This search goes through 12 crystals of space group Pm-3m one at a time, calculating the volume per atom with PBE in VASP 6.6.1, until one reaches 10.12 Å³ within 1.00 Å³.

The table lists the known mean atomic mass of every candidate.

\begin{tabular}{lr}
\hline
candidate & mean atomic mass (u) \\
\hline
Si2C3 & 18.44 \\
Ta3AgSi3 & 105.00 \\
Hf3CrF & 121.29 \\
Ca3CrSe4 & 61.01 \\
O & 16.00 \\
K4I3Br & 77.12 \\
Tm2I3 & 143.71 \\
MnBr4 & 74.91 \\
TiW3C4 & 80.93 \\
Si3N2 & 22.45 \\
Zn3AuP & 84.82 \\
Ba2Au3 & 173.11 \\
\hline
\end{tabular}

The choice is guided by earlier results for crystals of space group Pm-3m: in these, a higher mean atomic mass usually comes with a larger volume per atom. The first candidate is MnBr4, with a volume per atom of 27.25 Å³. The value is too high, so the next candidate, O, has a lower mean atomic mass (16.00 u). It yields 7.96 Å³. Linearly, the target should lie at a mean atomic mass of about 22.60 u. The nearest remaining crystal is Si3N2 (22.45 u), which gives 13.30 Å³. That is too high, so next is a crystal with a lower mean atomic mass: Si2C3, at 18.44 u. It gives 10.60 Å³. This is the crystal sought, so the search ends here.